At which thickness of a film with (010) faces does the minimum direct gap of NaAgH2F4 (C2/m) reach 4.67 eV, within 0.02 eV? Calculations with HSEsol in VASP answer this. Before these calculations, the structures were relaxed with PBEsol. For this question the available settings are 3.5, 5.3, 7 and 8.8 Å. No other values can be computed.

The result of the first run, at 5.3 Å, is 4.79 eV.

The value is above the target, and a single run does not show which way to go. A second run at 8.8 Å gives 4.68 eV. This meets the target of 4.67 eV within the tolerance, and no further runs are needed.